### Selection of crystals that contain tellurium with a given shear modulus

This section looks for a shear modulus of 21.69 GPa, to within 0.30 GPa, among 9 crystals that contain tellurium. The shear modulus of each candidate is computed separately with MACE-MPA-0 in MACE.

The mean nearest-neighbour distance of each candidate, known from earlier calculations, is listed below.

| candidate | structure | mean nearest-neighbour distance (Å) |
|---|---|---|
| Mn2TeSe | R3m | 2.616 |
| CsRbCa2Y2Te6 | Amm2 | 3.141 |
| CdPb2Te3 | P-3m1 | 3.177 |
| Zn5Te2SeS2 | R3m | 2.466 |
| Mg4Te2SeS | P3m1 | 2.635 |
| Zn4Cd2Te3S3 | Cm | 2.495 |
| AuSbTe2 | R3m | 2.900 |
| GaCd2CuTe4 | Cm | 2.691 |
| Mg3ZnTeS3 | Amm2 | 2.466 |

For crystals that contain tellurium, earlier results indicate that the shear modulus is mostly lower where the mean nearest-neighbour distance is larger. The choice of candidates follows this.

For the first candidate, CdPb2Te3, the shear modulus comes out as 15.50 GPa. This is too low, so a crystal with a smaller mean nearest-neighbour distance is next: GaCd2CuTe4, with a mean nearest-neighbour distance of 2.691 Å. It gives 14.56 GPa. GaCd2CuTe4 does not follow the expected trend: its result moved away from the target. Other factors besides the mean nearest-neighbour distance matter, and further candidates are calculated. Being below the target, this calls for a smaller mean nearest-neighbour distance. Zn5Te2SeS2, at 2.466 Å, gives 21.85 GPa. With a result inside the tolerance, this is the crystal sought, found after three runs.